The task is to determine the share of Cu replaced by Ag that brings the formation energy of TaCu3Se4 (P-43m) to -0.42 eV/atom ± 0.01 eV/atom, by calculations with PBEsol in Quantum ESPRESSO. Results can be obtained at 0, 33.3, 66.7 and 100 %, but not at intermediate settings.

The search begins at 33.3 %, which gives -0.45 eV/atom. This is too low, and one run does not show which direction to take. A second run at 0 % gives -0.48 eV/atom. A linear estimate from the last two results puts the target near 67 %. The closest setting available, 66.7 %, gives -0.42 eV/atom. The target was -0.42 eV/atom. This result is within the tolerance, so no further run is needed.